## Choosing from crystals with the zinc-blende structure on the basis of effective hole mass

Which of 10 crystals with the zinc-blende structure has an effective hole mass of 0.065 mₑ, within 0.010 mₑ? The effective hole mass is calculated for one candidate at a time with LDA in GPAW. The band gap of each candidate is known from earlier calculations and is listed below.

| candidate | band gap (eV) |
|---|---|
| GaN | 1.84 |
| BP | 1.15 |
| GaAs | 0.45 |
| AlAs | 1.32 |
| ZnS | 2.15 |
| SiC | 1.30 |
| SnC | 0.98 |
| BAs | 1.11 |
| GeC | 1.58 |
| BN | 4.39 |

Among crystals with the zinc-blende structure, a larger band gap has mostly gone with a larger effective hole mass in earlier results, and the choice is guided by this. SiC is taken first. Its effective hole mass is 0.505 mₑ. With the result above the target, GaAs follows, having a band gap of 0.45 eV, which is smaller. Its result is 0.068 mₑ. The result falls within the tolerance of the target, so this is the crystal being sought.